Screening crystals that contain vanadium by formation energy

This search goes through 15 crystals that contain vanadium, calculating one formation energy at a time with PBEsol in VASP 6.6.1, until one comes within 0.10 eV/atom of 0.43 eV/atom. For each candidate we already have the mean nearest-neighbour distance from previous calculations:

\begin{tabular}{lrr}
\hline
candidate & structure & mean nearest-neighbour distance (Å) \\
\hline
Na4VO4 & I-4 & 1.9773 \\
YVAl6 & I4mm & 2.7515 \\
HfV2Co2 & I4/mmm & 2.3940 \\
Na3VO4 & I-42m & 1.9379 \\
TiTa2VGe4 & P2/m & 2.5354 \\
BiVO4 & P-4m2 & 2.1068 \\
Zr2HfVO8 & P-4m2 & 2.0285 \\
TaVS5 & P-1 & 2.2507 \\
NbVN2 & P-62m & 2.1265 \\
Ta3Nb3V2N8 & P3m1 & 2.1664 \\
Hf2VRu2N5 & I4/mmm & 2.0892 \\
VCrBi2 & P-3m1 & 2.7883 \\
NaV2O5 & Cmcm & 1.7979 \\
HfTi2VO8 & C2/m & 1.9366 \\
HfVSe4 & Cmmm & 2.4984 \\
\hline
\end{tabular}

We can narrow the search with a trend seen in earlier results for crystals that contain vanadium: those with a larger mean nearest-neighbour distance mostly also have a higher formation energy.

A first calculation for HfV2Co2 gives 0.06 eV/atom.

That is too low. Moving to a larger mean nearest-neighbour distance, we take TiTa2VGe4, whose mean nearest-neighbour distance is 2.5354 Å. Its result is -0.10 eV/atom.

For TiTa2VGe4, the value moved away from the target, contrary to the rule of thumb. This shows that the mean nearest-neighbour distance does not decide everything, and we continue. Since the result is below the target, we look for a larger mean nearest-neighbour distance. YVAl6, at 2.7515 Å, gives -0.28 eV/atom.

Here the rule of thumb fails: the result for YVAl6 lies further from the target. Other things besides the mean nearest-neighbour distance matter, and we go on. Since the result is below the target, we look for a larger mean nearest-neighbour distance. VCrBi2, at 2.7883 Å, gives 0.41 eV/atom.

With a result this close to 0.43 eV/atom, this crystal is the answer, found after four runs.